Which of these 10 films that contain iodine has an electron affinity of 2.50 eV, within 0.09 eV? I calculated the electron affinity one candidate at a time with PBE in GPAW 26.7.0.

Earlier calculations give the mean nearest-neighbour distance of every candidate, listed below.

| candidate | crystal structure | film | mean nearest-neighbour distance (Å) |
|---|---|---|---|
| Mg2AsI(11-20) | R3m | 4.4 Å | 2.5833 |
| Cs2SnI6(111) | Fm-3m | 20.9 Å | 3.1889 |
| InTlI2(010) | – | 12 Å, Tl at the surface | 3.3746 |
| RbI(001) | – | 8 Å, Rb at the surface | 3.6621 |
| Li5I3Cl2(110) | – | 11 Å, Cl at the surface | 2.6670 |
| BaI2(010) | Pnma | 5.4 Å | 3.4857 |
| CsRbI2(11-20) | R-3m | 10.8 Å | 3.6774 |
| Na3ICl2(10-10) | P-3m1 | 11.0 Å | 2.7413 |
| Cs2RbTlI4(11-20) | – | 11 Å, Tl at the surface | 3.5692 |
| LiBiI4(110) | Imma | 6.3 Å | 2.8620 |

For films that contain iodine, previous results show the electron affinity is mostly smaller where the mean nearest-neighbour distance is larger. We use this to pick the next candidate. I started with Cs2RbTlI4(11-20), which gives an electron affinity of 1.86 eV. That's too low, so next is a crystal with a smaller mean nearest-neighbour distance: InTlI2(010), at 3.3746 Å. It gives 2.62 eV. A linear estimate from the two most recent results suggests a mean nearest-neighbour distance of approximately 3.4053 Å. The nearest remaining candidate is BaI2(010), with 3.4857 Å, which yields 2.54 eV. That matches the target of 2.50 eV, and the search is done after three runs.